This search aims to find the biaxial strain in the (0001) plane at which InCuO2 (P6_3/mmc) attains a density of 6.571 g/cm³, to within 0.010 g/cm³, using PET-OMAD-S calculations in UPET. Only the settings -3, -2, -1 and 0 % were available for the calculations, and any answer must be drawn from them.

A first calculation at 0 % gives 6.396 g/cm³.

The value so far was too low. Because stretching a crystal usually lowers its density, the next run used -2 %, which gave 6.575 g/cm³.

That is close enough to the target of 6.571 g/cm³, and the search is complete after two runs.